**Debye temperature among crystals that contain phosphorus**

Problem: which of 11 crystals that contain phosphorus has a Debye temperature of 297 K, to within 6 K? We calculate the Debye temperature with SevenNet-0 in SevenNet 0.13.0, one candidate at a time.

The following table gives the known mean atomic mass of each candidate.

```
candidate     structure  mean atomic mass (u)
In6As5P              Cm                  91.2
In4SbP3            Amm2                  84.2
Nb4As3P              P1                  78.4
Tl2PBr           P4/mmm                 129.9
GaIn4As4P          Imm2                  86.0
ZrCoP      half-Heusler                  60.4
AlGaInP3             Cm                  50.7
GaIn2As2P         I-4m2                  80.0
MgGeAsP      I2_12_12_1                  50.7
Zr10Al3P3         P-62m                  67.9
AlBPN              P3m1                  20.7
```

For crystals that contain phosphorus, earlier results suggest a simple rule: a higher mean atomic mass usually means a lower Debye temperature. We let this rule steer the search.

Our first candidate, Tl2PBr, gives 108 K. With the value too low, the next choice is In4SbP3, which has a lower mean atomic mass of 84.2 u and gives 206 K. As the value falls short of the target, the next candidate is chosen with a lower mean atomic mass. This is ZrCoP (60.4 u), which yields 349 K. The linear estimate through the last two points is a mean atomic mass of about 69.1 u. We calculate Zr10Al3P3, whose mean atomic mass of 67.9 u is closest, and get 281 K. So the search finds nothing. Taken together, the results and the search rule say the mean atomic mass of the wanted crystal should lie between 60.4 u and 67.9 u. When we check the candidates still left, none lies in that range. For the record, the best result was 281 K, for Zr10Al3P3.